A minimum direct gap of 2.139 eV, within 0.100 eV, is wanted from one of 15 crystals that contain cadmium. Calculations with PBE0 in VASP 6.6.1 test the candidates one after another. r2SCAN was used for the relaxation that preceded these calculations.

The mean atomic mass of every candidate is known in advance. It is listed below.

```
candidate        structure  mean atomic mass (u)
ZnCd5SeS5             P31m                    72
Mg4CdS5                R3m                    37
Zn4CdS5                R3m                    53
Cd2TeSe                R3m                   108
Cd5HgSeS5             P31m                    83
Cd2TeSe              I-42d                   108
CdSe           zinc blende                    96
HfCdO3                 R-3                    68
Y2CdS4              spinel                    60
Cd5PbSe4S2              Cm                    96
Cd5Se2S3                Cm                    82
CdHgTeS               Pmm2                   118
Mg2BeCd2HgTe6           Pm                   104
CdTe              wurtzite                   120
Cd2HgTe3              P3m1                   135
```

Among crystals that contain cadmium, those with a higher mean atomic mass mostly have a smaller minimum direct gap, according to earlier results. The search follows this.

The first candidate is CdHgTeS. Its minimum direct gap comes out as 1.222 eV.

Since the value is too low, the next candidate has a lower mean atomic mass. That is CdSe, with 96 u. Its result is 2.137 eV.

That matches the target of 2.139 eV. The search ends here.